Target: an in-plane stress of 1.256 GPa for BaTi2PbO6 (Pmm2), within 0.300 GPa. Setting: biaxial strain in the (010) plane. Method: PBEsol in GPAW 26.7.0. Calculations are available only at -1.6, -0.8, +0.8 and +1.6 %.

Run one uses −1.6 % and gives −3.782 GPa.

The current result is too low. It is known that more stretching needs more tensile stress. The search therefore moves to +0.8 %, which gives 1.461 GPa.

The result lies within the tolerance. The search ends after two runs.

Interpolated, the setting for exactly 1.256 GPa is about +0.706 %.